We look for the pressure that gives ScTaNb2Mn2 (Imm2) a density of 9.387 g/cm³, within 0.040 g/cm³. Each run is a PET-OMAD-S calculation in UPET. Runs were possible at a fixed set of settings only. These were 0, 5, 10 and 15 GPa.

We start at 10 GPa. The result is 9.631 g/cm³. It is known that pressure raises the density. With the value too high, the search turns to 5 GPa. The result there is 9.368 g/cm³. That is within the tolerance, and the search ends. The runs suggest, by interpolation, that 9.387 g/cm³ itself is reached at about 5.36 GPa.